Which of the films that contain selenium had the wanted ionisation energy

Among 11 films that contain selenium, one was sought with an ionisation energy of 5.970 eV, within 0.060 eV. The PBEsol calculations, run in GPAW, took one candidate at a time. The structures used here had first been relaxed with r2SCAN. Earlier calculations had already given the band gap of each candidate, as listed below.

\begin{tabular}{lrrr}
\hline
candidate & crystal structure & film & band gap (eV) \\
\hline
Ca3SeS2(11-20) & P-6m2 & 4.0 Å & 2.869 \\
Cd3Se2S(100) & Imm2 & 6.5 Å & 1.588 \\
Mg4Se3S(11-20) & P-6m2 & 4.5 Å & 2.639 \\
ZnHgTeSe(11-20) & P3m1 & 12.9 Å & 0.693 \\
Pb4TeSe2S(001) & C2/m & 21.3 Å & 0.628 \\
ZnSe(10-10) & wurtzite & 6.9 Å & 1.895 \\
Cd3SeS2(100) & Imm2 & 4.2 Å & 2.215 \\
GeSnTeSe(11-20) & R3m & 4.2 Å & 0.924 \\
MgCd5SeS5(10-10) & P31m & 12.4 Å & 1.751 \\
BiAsSe(110) & Pnma & 8.7 Å & 0.896 \\
Cd3TeSeS(100) & Imm2 & 4.4 Å & 1.813 \\
\hline
\end{tabular}

Among films that contain selenium, a larger band gap had mostly gone together with a higher ionisation energy in earlier results. The search made use of this. The first candidate was GeSnTeSe(11-20), with an ionisation energy of 4.666 eV. The value was too low, pointing to a larger band gap. The next candidate, Mg4Se3S(11-20) with 2.639 eV, gave 6.081 eV. With the result too high, the next pick was Cd3SeS2(100), whose band gap was smaller at 2.215 eV. It gave 5.940 eV. With that result, the search had found its crystal after three runs.